# Finding the biaxial strain in the (0001) plane that gives Ga3InB4O12 (R32) a chosen band gap

We look for the biaxial strain in the (0001) plane that gives Ga3InB4O12 (R32) a band gap of 2.53 eV, within 0.01 eV, using PBE calculations in VASP 6.6.1. The available runs cover -2.4, -1.6, -0.8 and 0 % and nothing in between.

The first run, at 0 %, gives 2.34 eV. With the first run at an extreme setting already falling short, the search can move in one direction only. It continues with −1.6 % and obtains 2.48 eV.

A linear estimate from the last two results points to about −2.17 %. We run the nearest available setting, −2.4 %, and get 2.53 eV. The value meets the target of 2.53 eV within the tolerance. The search is complete after three runs.